Screening of crystals that contain silicon for band gap

Which of 10 crystals that contain silicon has a band gap of 2.552 eV, within 0.100 eV? To answer this, the band gap is calculated for one candidate at a time with r2SCAN+rVV10 in VASP. Before these calculations, all structures had been relaxed using PBEsol.

The table below gives the mean atomic mass of each candidate, which is available in advance.

```
candidate            mean atomic mass (u)
WSiO4 (I4_1md)                         46
HfSiO4 (Cmmm)                          45
Ti3IrSi4 (Pm)                          56
ZrTi2VSi2Ge2 (Pmm2)                    55
VSiO4 (I4_1md)                         24
TiSi2O6 (P-3m1)                        22
SnGeSiC (P3m1)                         58
Co5Si3Ge2 (P2/m)                       52
SiC (wurtzite)                         20
SiSn2Pb (P3m1)                        118
```

Previous results show a trend within crystals that contain silicon: a higher mean atomic mass mostly goes with a smaller band gap. The search uses this to choose.

The first candidate is ZrTi2VSi2Ge2, with a calculated band gap of 0.000 eV. Too low a result leads to SiC, a candidate with a lower mean atomic mass (20 u). The calculation gives 2.615 eV. The result matches the target of 2.552 eV within the tolerance, so this is the crystal that was looked for.